**Target lattice parameter c of NbN (WC type): scan over share of Nb replaced by Zn**

At which share of Nb replaced by Zn does the lattice parameter c of NbN (WC type) come to 2.8310 Å, within 0.0030 Å? Runs with HSE06 in the unnamed plane-wave code were made to find out. Runs were possible only at the following settings: 0, 5.56, 12.5 and 25 %.

The run at 5.56 % came first and gave 2.8421 Å. The result exceeded the target, but a single run gave no direction. A second run at 25 % gave 2.8019 Å. From the last two runs, a linear estimate pointed to about 10.9 %. At 12.5 %, the nearest setting available, the result was 2.8313 Å. This was close enough to 2.8310 Å, and the search was closed after three runs.